Which of 17 crystals of space group P-6m2 has a density of 3.186 g/cm³, to within 0.200 g/cm³? We calculate the density with PBE in VASP, one candidate at a time. Before any calculation, we already know the mean atomic mass of each candidate, as listed below.

| candidate | mean atomic mass (u) |
|---|---|
| InFe2H3 | 38.26 |
| Si5N | 25.74 |
| Zn2NF | 40.94 |
| Ti3Al | 42.65 |
| Ge4S | 64.52 |
| CuSn5 | 109.52 |
| MgSc2C2 | 27.65 |
| WSi4 | 59.24 |
| Zr5N | 78.35 |
| Ta2NbO2 | 97.36 |
| Se | 78.97 |
| ScAsS | 50.65 |
| Mg4Ge3N | 41.14 |
| Ti2Ga3 | 60.98 |
| K4Cl3 | 37.53 |
| Ta3N2 | 114.17 |
| GaBiTe2Se | 122.57 |

Earlier results for crystals of space group P-6m2 show that those with a higher mean atomic mass mostly have a higher density. We use this to guide the choice. Our first candidate, Ti2Ga3, has a density of 5.820 g/cm³. Since we are above the target, we choose a crystal with a lower mean atomic mass. K4Cl3, at 37.53 u, gives 1.294 g/cm³. A straight line through the last two results puts the target at a mean atomic mass of about 47.33 u. Among the crystals left, ScAsS comes nearest, with 50.65 u, and it gives 4.464 g/cm³. A linear estimate from the last two results points to a mean atomic mass of about 45.36 u. Of those left, Ti3Al is nearest at 42.65 u. It gives 4.132 g/cm³. This is too high, so we turn to a crystal with a lower mean atomic mass: InFe2H3, whose mean atomic mass is 38.26 u. It gives 3.194 g/cm³. This value is within the tolerance, so this crystal is the one we wanted.